This brief records a search among 8 crystals of space group C2/m for an effective hole mass of 0.524 mₑ (tolerance 0.050 mₑ). Each candidate is calculated in turn with SIESTA at the PBEsol level.

Earlier calculations provide the band gap for every candidate, as given in the following table.

```
candidate,band gap (eV)
Y2ScGaN4,0.5
BaSrO4,2.5
Sc2AlGa2N5,1.2
MgSiO3,4.4
Al3BN4,2.3
Sc6AlInN8,0.5
Mg4ZnO5,3.4
LaSc4InN6,0.8
```

In earlier results for crystals of space group C2/m, the band gap and the effective hole mass mostly rise together, so that a larger band gap tends to accompany a larger effective hole mass. This informs the choice of candidate.

For the first candidate, BaSrO4, the effective hole mass comes out as 1.814 mₑ. The last value being too high, Y2ScGaN4 follows, with a smaller band gap of 0.5 eV. It returns 0.456 mₑ. The last value being too low, Sc2AlGa2N5 follows, with a larger band gap of 1.2 eV. It returns 0.568 mₑ. This candidate satisfies the target within the tolerance, which completes the search after three runs.